### Screening crystals of space group I-4m2 for a chosen formation energy

I looked for a crystal among 12 crystals of space group I-4m2 whose formation energy is -1.28 eV/atom to within 0.10 eV/atom, computing one at a time with HSE06 in the unnamed plane-wave code.

Earlier calculations give the mean nearest-neighbour distance of each candidate:

| candidate | mean nearest-neighbour distance (Å) |
|---|---|
| Hf4CN2 | 2.24 |
| Zr2SiGeO8 | 1.76 |
| Hf2SiGeO8 | 1.75 |
| In2AuBiSe2 | 2.69 |
| SrCuAgGe2 | 2.70 |
| Zr4CN2 | 2.25 |
| Nb4CN2 | 2.15 |
| In2CuBiSe2 | 2.61 |
| Ti2SiGeO8 | 1.72 |
| SrZnCuGe2 | 2.69 |
| SrCu4PbO4 | 1.96 |
| Ga2CuPS2 | 2.33 |

Going by past results for crystals of space group I-4m2, those with a larger mean nearest-neighbour distance mostly show a higher formation energy, and the candidate is chosen accordingly.

First up: In2AuBiSe2, giving -0.23 eV/atom. Above the target. A smaller mean nearest-neighbour distance is tried with Zr4CN2 (2.25 Å), which gives -1.37 eV/atom. That is the one, so no further candidates need to be checked.